The minimum direct gap of AlInO3 (P6_3/mmc) depends on the pressure. We look for the pressure that gives 2.741 eV, within 0.010 eV. For this we run LDA calculations in CP2K. The calculations can be done only at 0, 1.5, 3 and 4.5 GPa.

The first setting tried is 0 GPa. It yields 2.715 eV. The first run was made at an extreme setting. Its result was too low. That leaves only the settings on one side. The next choice is 3 GPa, which gives 2.829 eV. The runs at 0 GPa and 3 GPa bracket the target. We try 1.5 GPa, which lies between them. The result is 2.773 eV. The settings 0 GPa and 1.5 GPa sit next to each other, and 2.741 eV lies between their results. The tolerance is not met by either. The nearest result is 2.715 eV, from 0 GPa. A straight line through both results crosses 2.741 eV at about 0.7 GPa.